I looked for the biaxial strain in the (0001) plane at which ZnS (P6_3mc) has a volume per atom of 20.02 Å³, allowing 0.03 Å³ either way, using Stillinger-Weber in LAMMPS 22 Jul 2025. Please keep in mind that the runs are restricted to -1.6, -0.8, 0, +0.8 and +1.6 %.

The calculation at 0 %, the first of the series, gave 19.75 Å³. With the result too low, I relied on the fact that stretching a crystal usually gives it more volume. That points towards +0.8 %, which gave 19.89 Å³. A linear estimate from the last two runs places the target at about +1.54 %. I ran the nearest available setting, +1.6 %, and obtained 20.03 Å³. With this result the target is met within the tolerance, after three runs.